Search over strain along [010] under uniaxial stress for the target volume per atom of Cd5PbSe4S2 (Cm)

The goal is the strain along [010] under uniaxial stress that brings the volume per atom of Cd5PbSe4S2 (Cm) to 29.208 Å³, with a tolerance of 0.010 Å³. The runs use r2SCAN in VASP. The available runs cover -1.5, -0.75, 0, +0.75 and +1.5 % and no other settings.

A first run at 0 % returns 29.117 Å³. Because stretching a crystal usually gives it more volume, a result that is too low points to +1.5 % as the next setting. That run gives 29.262 Å³. A straight line through the last two runs reaches the target at about +0.94 %. The nearest available setting is +0.75 %, which gives 29.208 Å³. The search ends at +0.75 % with 29.208 Å³, close enough to 29.208 Å³, after three runs.